This search covers 10 crystals that contain tin, and the aim is an effective electron mass of 0.125 mₑ within 0.030 mₑ. Candidates are calculated one by one with RPBE in VASP. Before these calculations, all structures were relaxed with PBE. The table below lists the band gap for each candidate, taken from earlier calculations.

| candidate | structure | band gap (eV) |
|---|---|---|
| Ca2HfSnO6 | Amm2 | 3.1 |
| Cd4SiGeSn2O12 | R-3 | 1.0 |
| Ge2SnN4 | I-42d | 0.9 |
| Si3SnO8 | C2 | 3.6 |
| Hf2SiSnO8 | Pmm2 | 3.4 |
| ZrHf2Si4SnO16 | Immm | 2.2 |
| Ca2ZrSnO6 | Amm2 | 3.0 |
| Ba2ZrSnO6 | Fm-3m | 3.7 |
| Ba2SrSn3O9 | Cmmm | 0.7 |
| SiGe4SnN8 | I-4 | 1.5 |

Earlier results for crystals that contain tin show that those with a larger band gap mostly have a larger effective electron mass, and this guides the choice.

A first calculation, for Ba2ZrSnO6, yields an effective electron mass of 0.451 mₑ.

Too high. Next comes Ca2ZrSnO6, whose band gap is smaller, at 3.0 eV, and its result is 0.516 mₑ.

The result for Ca2ZrSnO6 moved away from the target, against the rule of thumb, so the band gap is not all that counts. The search continues. Since the result is above the target, the next candidate has a smaller band gap. The choice is Cd4SiGeSn2O12 (1.0 eV), which gives 0.169 mₑ.

The last two results, joined by a straight line, point to a band gap near 0.7 eV. Next is Ba2SrSn3O9, whose band gap of 0.7 eV is closest, and it gives 0.154 mₑ.

Here the search stops, since this crystal meets the target within the tolerance.